# Screening crystals of space group Imm2 that contain carbon by shear modulus

Which of these 13 crystals of space group Imm2 that contain carbon has a shear modulus of 62.8 GPa, within 3.0 GPa? We find out by calculating one candidate after another with SevenNet-0 in SevenNet. From earlier calculations, the volume per atom of each candidate is already known:

```
candidate	volume per atom (Å³)
Hf2Ti2NbC5	11.436
Si7C3	13.510
Hf2Ti2NbC4N	11.300
Ti4TaCN4	9.940
ZrHf2CN2	12.203
Hf2SiC	14.675
Ti2Mo2CN	12.678
Hf2Ti2NbC2N3	11.040
TaNbC2	11.745
HfTi2CN2	10.596
Nb2CN	11.521
Hf2Ti2NbC3N2	11.183
Nb2CO	11.487
```

Earlier results on crystals of space group Imm2 that contain carbon link the two properties. Where the volume per atom is larger, the shear modulus is mostly lower, and this guides which candidate to try.

First candidate: Hf2Ti2NbC5. Its shear modulus comes out at 146.0 GPa. Too high. So next a crystal with a larger volume per atom: Hf2SiC, whose volume per atom is 14.675 Å³. It gives 61.8 GPa. That fits, so the search stops with this crystal after two runs.